### Finding the share of S replaced by Te that gives InBiS3 (R3m) a chosen density

Using rVV10 in the unnamed plane-wave code, we search for the share of S replaced by Te at which the density of InBiS3 (R3m) comes to 6.83 g/cm³, allowing a deviation of 0.05 g/cm³. The calculations cover only the settings 0, 33.3, 50, 83.3 and 100 %.

A first calculation at 50 % returns 6.26 g/cm³. This value is too low, and one run does not tell us which way to go, so we add a second run at 83.3 %. It gives 6.69 g/cm³. A straight line through the last two runs reaches the target at about 94 %. The nearest available setting is 100 %, and it gives 6.81 g/cm³. The result is close enough to the target of 6.83 g/cm³, so no further run is needed.